# Searching over the biaxial strain in the (010) plane for a target in-plane stress in MgGeO3 (Cmcm)

For MgGeO3 (Cmcm), which biaxial strain in the (010) plane gives an in-plane stress of 3.9 GPa, to within 0.9 GPa? Calculations with vdW-DF-cx, run in VASP 6.6.1, will tell us. The set of available settings is limited to -2, -1, +1 and +2 %.

At −2 %, the first calculation gives −9.8 GPa.

At this stage the value is too low. We know that more stretching needs more tensile stress, so we move to +1 % and obtain 4.2 GPa. That is within the tolerance, so the search finishes after two runs.